For LiF (rock salt), the biaxial strain in the plane normal to [111] is varied until the shortest interatomic distance is within 0.002 Å of 2.026 Å. All runs use PBE in the unnamed code. The data set contains runs at -2.08, -1.25, -0.83, 0, +0.42, +0.83, +1.25 and +2.08 % and at no other settings.

Run 1: 0 %, result 2.034 Å. -2.08 % is chosen next. The value so far is too high, and stretching a crystal usually moves its atoms apart. The run with -2.08 % gives 2.011 Å. A linear estimate based on the last two runs gives -0.72 %. The closest available setting is -0.83 %. It yields 2.025 Å. The result matches 2.026 Å within the tolerance. The search ends after three runs.

The runs described above are listed below in the order in which they were made.

```
strain (%)  shortest distance (Å)
0                           2.034
-2.08                       2.011
-0.83                       2.025
```